The target is a band gap of 1.823 eV for LiNbO2 (P6_3/mmc), within 0.010 eV. The setting to vary is strain along [11-20] under uniaxial stress. Each run uses r2SCAN+D3(BJ)-ATM in the unnamed code. The settings at which a calculation may be performed are restricted to -3, -2, -1 and 0 %.

At 0 %, the first run yields 1.852 eV.

The first value was too high. It came from a setting at the end of the range. Every other setting lies on the same side. We try -1 % and get 1.784 eV. The available settings cannot reach 1.823 eV. The target lies between the results of the neighbours -1 % and 0 %. Each result is outside the tolerance. The nearer one belongs to 0 %: 1.852 eV. On a straight line, the target would be reached at about -0.4 %.